# Finding the share of Ga replaced by In that gives GaSb (zinc blende) the wanted volume per atom

The question is simple to state: what share of Ga replaced by In gives GaSb (zinc blende) a volume per atom of 28.70 Å³, to within 0.30 Å³? Calculations with r2SCAN in VASP 6.6.1 provide the answer. The settings at which I am able to carry out runs are 0, 25, 50, 75 and 100 %.

I start with a run at 25 % and obtain 30.48 Å³. The value so far is too high, but I do not yet know which way to go. A second run at 0 % gives 28.87 Å³. With this I have reached 28.70 Å³ within the tolerance, after two runs in all.